At which biaxial strain in the (10-10) plane does the mean nearest-neighbour distance of GaAs (wurtzite) reach 2.4703 Å, within 0.0020 Å? Calculations with PBE in GPAW answer this. Only the values -2, -1, 0, +1 and +2 % can be sampled in the calculations.

A first run at 0 % yields 2.4944 Å. The last value was too high. It is known that stretching a crystal usually moves its atoms apart. This points to -1 % as the next setting. The run gave 2.4814 Å. The last two runs, joined by a straight line, point to about -1.9 %. At -2 %, the nearest available setting, the result is 2.4690 Å. The result is within the tolerance, so the search stops. In total we made three runs.

The following table gives all runs above, in the sequence in which they were made.

| strain (%) | mean nearest-neighbour distance (Å) |
|---|---|
| 0 | 2.4944 |
| -1 | 2.4814 |
| -2 | 2.4690 |